Crystals of space group Imm2: screening by minimum direct gap

The question here is which of the 8 crystals of space group Imm2 comes to a minimum direct gap of 1.77 eV, to within 0.07 eV. Calculations are done one candidate at a time, with r2SCAN+D4 in the unnamed plane-wave code.

The table below gives the known mean atomic mass for every candidate.

```json
[
  {"candidate": "Al2Se2S", "mean atomic mass (u)": 49},
  {"candidate": "ZnCd2S3", "mean atomic mass (u)": 64},
  {"candidate": "Ga5AsP3N", "mean atomic mass (u)": 53},
  {"candidate": "Ga2Se2S", "mean atomic mass (u)": 66},
  {"candidate": "In2Se2S", "mean atomic mass (u)": 84},
  {"candidate": "MgCdHg3S5", "mean atomic mass (u)": 90},
  {"candidate": "AlB3N4", "mean atomic mass (u)": 14},
  {"candidate": "Ga2BP3", "mean atomic mass (u)": 41}
]
```

Earlier results for crystals of space group Imm2 show that those with a higher mean atomic mass mostly have a smaller minimum direct gap, and this guided the choice of candidates.

First candidate: AlB3N4, 3.34 eV.

As the result exceeds the target, the next candidate has a higher mean atomic mass. ZnCd2S3 (64 u) yields 1.80 eV.

This crystal meets the target within the tolerance, and the search finished after two runs.